Our goal is a crystal with a volume per atom of 24.0 Å³, within 0.7 Å³, among 16 crystals that contain mercury. With PBEsol in VASP, we calculate one candidate at a time until we find one. To guide the choice, the table below lists the mean atomic mass of each candidate, which is already known.

```json
[
  {"candidate": "Cd5HgTe3Se3 (Cm)", "mean atomic mass (u)": 115},
  {"candidate": "CaHgO2 (R-3m)", "mean atomic mass (u)": 68},
  {"candidate": "Ag2HgSnTe4 (Fmm2)", "mean atomic mass (u)": 131},
  {"candidate": "Cd2Hg2TeO3 (P4/mmm)", "mean atomic mass (u)": 100},
  {"candidate": "Hg2GeSnAs2P2 (C2)", "mean atomic mass (u)": 101},
  {"candidate": "MgHgTe2 (P6_3mc)", "mean atomic mass (u)": 120},
  {"candidate": "HgP2 (P4_32_12)", "mean atomic mass (u)": 88},
  {"candidate": "MgHgTe2 (R3m)", "mean atomic mass (u)": 120},
  {"candidate": "V2HgS4 (spinel)", "mean atomic mass (u)": 62},
  {"candidate": "Be2HgS3 (P3m1)", "mean atomic mass (u)": 52},
  {"candidate": "Be2HgTe2Se (Imm2)", "mean atomic mass (u)": 92},
  {"candidate": "Mg3HgTe2Se2 (Pmmm)", "mean atomic mass (u)": 86},
  {"candidate": "CdHg4S5 (R3m)", "mean atomic mass (u)": 108},
  {"candidate": "Cd2Hg2Te2SeS (Pmm2)", "mean atomic mass (u)": 124},
  {"candidate": "Be3HgTe4 (P-43m)", "mean atomic mass (u)": 92},
  {"candidate": "Hg6Te5Se (Cmmm)", "mean atomic mass (u)": 160}
]
```

Earlier results for crystals that contain mercury show that those with a higher mean atomic mass mostly have a larger volume per atom, and we use this to guide the choice of candidates.

Our first choice is MgHgTe2 (R3m). Its volume per atom is 34.0 Å³. Because the value is above the target, we look for a lower mean atomic mass and take CaHgO2 (68 u). Its result is 17.2 Å³. From the last two results, a linear estimate gives a mean atomic mass of roughly 89 u. Among the candidates left, HgP2 is nearest with 88 u. The result is 22.6 Å³. Because the value is below the target, we look for a higher mean atomic mass and take Be2HgTe2Se (92 u). Its result is 24.0 Å³. This matches the target of 24.0 Å³, so the search stops after four runs.